# A search among crystals of space group R3m for a given effective hole mass

The goal was to identify which of 12 crystals of space group R3m has an effective hole mass of 0.57 mₑ to within 0.09 mₑ. For this purpose, the effective hole mass was calculated with PBE in VASP, one candidate after another. For each candidate, the minimum direct gap obtained in earlier calculations is given in the table below.

| candidate | minimum direct gap (eV) |
|---|---|
| MgHfZn3O6 | 1.736 |
| Li4CuAgSb2 | 0.414 |
| AlGa6P7 | 1.616 |
| ZnAlInS4 | 1.377 |
| HgPb4Te4Se | 0.872 |
| AlGa3InN5 | 0.792 |
| LiInS2 | 0.685 |
| LiSbTe2 | 0.696 |
| Ga3In2P5 | 0.665 |
| Al3Ga4As4P3 | 0.955 |
| Y2Al2BN5 | 1.746 |
| AlGa4P5 | 1.651 |

Among crystals of space group R3m, earlier results indicate that a larger minimum direct gap is mostly accompanied by a larger effective hole mass. This relation was used to select the next candidate.

We began with Ga3In2P5, for which the calculation yields 0.16 mₑ. This is below the target, so we turned to a crystal with a larger minimum direct gap, namely AlGa3InN5 (0.792 eV), which gives 0.51 mₑ. Its value matches the target of 0.57 mₑ within the tolerance, so this is the crystal that was sought.